The goal is a band gap of 1.633 eV, within 0.060 eV. We test 10 crystals of space group Imm2 that contain phosphorus one by one, using PBE in FLEUR. All geometries had been optimized with PBEsol before this work. The table lists the mean atomic mass of each candidate, which is already known.

```
candidate,mean atomic mass (u)
Ga5As3P2,63.5
TaNbP2,84.0
GaIn2AsP2,72.7
Al2GaP3,36.1
In3Sb2P,103.2
In3As2P,87.5
Ga2In3As3P2,77.1
Al3As2P,43.6
TaNbAsP,94.9
Ga3As2P,65.0
```

In earlier results for crystals of space group Imm2 that contain phosphorus, a smaller band gap mostly comes with a higher mean atomic mass. Candidates are chosen with this in mind. The first candidate is Al3As2P. Its band gap comes out at 1.441 eV. Since this is too low, a crystal with a lower mean atomic mass is taken next: Al2GaP3, with a mean atomic mass of 36.1 u, which gives 1.602 eV. This crystal matches the target of 1.633 eV. No further candidates are needed.